At which pressure does the shortest interatomic distance of SiC (zinc blende) come to 1.872 Å, within 0.004 Å? We settle this by calculations with PBE in the unnamed code. Calculations are available only at the following settings: -2, -1, 0, 0.9, 2.1, 4.5, 9, 15, 22.5 and 30 GPa.

The search opens with a run at 0.9 GPa, which gives 1.894 Å. With the result too high, we can rely on a simple physical fact: pressure usually brings the atoms closer together. The setting that this suggests next is 22.5 GPa, and it gives 1.841 Å.

The last two runs, joined by a straight line, suggest about 9.87 GPa. We therefore try 9 GPa, the nearest available setting, which gives 1.872 Å. This is within the tolerance, so the search ends here after three runs.

It is useful to see these runs side by side, so the table below repeats each of them in the order in which it was made.

```
pressure (GPa)	shortest distance (Å)
0.9	1.894
22.5	1.841
9	1.872
```